Among 10 crystals that contain nitrogen, a crystal with a band gap of 0.973 eV within 0.080 eV is sought. The band gap is calculated for one candidate at a time, with r2SCAN in the unnamed plane-wave code. The calculations were performed on structures relaxed in advance with PBE. Each candidate is listed below with its known mean atomic mass.

```
candidate     structure  mean atomic mass (u)
Sn3N4              P31c                  58.9
Ga3PN2           Cmc2_1                  44.7
Hf5GeN8              Pm                  76.9
Al2GaN3              Cm                  27.6
HfGeSn4N8            Pm                  59.9
NbMo2CN2           P3m1                  54.1
Al2In6SbN7           Cm                  60.2
In5As4N             R3m                  88.8
Y2Sc2AlIn3N8         P2                  47.0
YScAlInN4            Cm                  41.5
```

The choice is guided by earlier results for crystals that contain nitrogen, in which a higher mean atomic mass mostly came with a smaller band gap.

Calculation of the first candidate, NbMo2CN2, yields 0.000 eV.

A lower mean atomic mass is sought because the last value is too low. The candidate YScAlInN4 (41.5 u) is taken and gives 2.042 eV.

The last two results, joined by a straight line, point to a mean atomic mass of about 48.1 u. The candidate Y2Sc2AlIn3N8, with 47.0 u, lies closest and gives 1.530 eV.

No crystal was found. The mean atomic mass sought was narrowed to the range from 47.0 u to 54.1 u by the results and the guiding rule, and no untried candidate falls within it. The closest value, 1.530 eV, was recorded for Y2Sc2AlIn3N8.